**A target mean nearest-neighbour distance among crystals that contain oxygen**

Let's search 12 crystals that contain oxygen for one whose mean nearest-neighbour distance comes to 1.744 Å, within 0.020 Å, calculating one candidate at a time with MACE-MPA-0 in MACE 0.3.16. The table gives the mean atomic mass for all the candidates, known beforehand.

```
candidate   structure  mean atomic mass (u)
NaBiO2           P4mm                 65.99
Mg4SnO5          R-3m                 29.59
CdCu3O4          P3m1                 45.88
K2Zn2O3        P2_1/c                 36.71
BaSO4           F-43m                 38.90
MgZnO2           C2/c                 30.42
LiAuIr2O6          R3                 68.43
Al2O3          P3_121                 20.39
KBiO3             R-3                 59.21
SiGeO4           P321                 27.45
Nb3SnPb2O9     P4/mmm                 63.72
ZrSnO4         I4_1/a                 45.66
```

We can lean on earlier results here. For crystals that contain oxygen, a higher mean atomic mass mostly comes with a larger mean nearest-neighbour distance.

The search opens with Mg4SnO5, with a mean nearest-neighbour distance of 2.169 Å.

The value is too high. A crystal with a lower mean atomic mass is taken next, Al2O3 (20.39 u), and gives 1.743 Å.

That matches 1.744 Å, so the search ends here after two runs.